For KCdSb (P4/nmm), the strain along [110] under uniaxial stress is sought at which the uniaxial stress equals −0.51 GPa within 0.05 GPa. The search uses AM05 as implemented in VASP. Calculations can be run only at the following settings: -1.5, -0.75, +0.75 and +1.5 %.

A first calculation at +1.5 % returns 0.47 GPa.

It is known that more stretching needs more tensile stress. With the present value too high, the search therefore moves to +0.75 %, which returns 0.24 GPa.

The last two points, joined by a straight line, meet the target at around −1.70 %. Taking the nearest available setting, −1.5 %, the result is −0.54 GPa.

That lies within tolerance of the target of −0.51 GPa, and the search stops after three runs.